### Finding the pressure that gives CO2 (Pa-3) a target volume per atom

For CO2 (Pa-3), I want the pressure that puts the volume per atom at 13.48 Å³, within 0.20 Å³. The runs use HSE06+D3 in VASP. The available settings are 0, 1.5, 3 and 6 GPa, and I have no runs between them.

Starting at 6 GPa, I get 11.25 Å³.

Because pressure lowers the volume per atom and the current value is too low, the next setting to try is 1.5 GPa. It gives 13.38 Å³. This is within the tolerance, so I stopped after two runs.